Crystals of two elements screened for a given product of resistivity and mean free path

This search went through 8 crystals of two elements to find one with a product of resistivity and mean free path of 5.69 ×10⁻¹⁶ Ω m², within 0.30 ×10⁻¹⁶ Ω m², with the product of resistivity and mean free path obtained for each candidate in turn from WC calculations in SIESTA. Before these calculations, the structures were relaxed with PBEsol. Before the search began, we collected the Fermi velocity of each candidate from earlier calculations, as shown in the table.

| candidate | structure | mean Fermi velocity (×10⁵ m/s) |
|---|---|---|
| CuRu | WC type | 3.7 |
| Cu2Ag | Immm | 10.9 |
| Cu2Ru | Immm | 3.7 |
| Li2Pd | P6/mmm | 8.6 |
| Li2Pt | P6/mmm | 8.2 |
| Li2Ag | P6/mmm | 8.0 |
| AlRu | WC type | 6.1 |
| Cu2Rh | Immm | 3.1 |

We used a trend seen in earlier results for crystals of two elements: a higher Fermi velocity mostly went with a larger product of resistivity and mean free path.

The search began with Li2Ag. Its product of resistivity and mean free path was calculated as 10.09 ×10⁻¹⁶ Ω m².

The result was above the target, and we moved to a lower Fermi velocity with Cu2Ru (3.7 ×10⁵ m/s), which gave 5.85 ×10⁻¹⁶ Ω m².

This crystal met the requirement, and no further candidates were checked.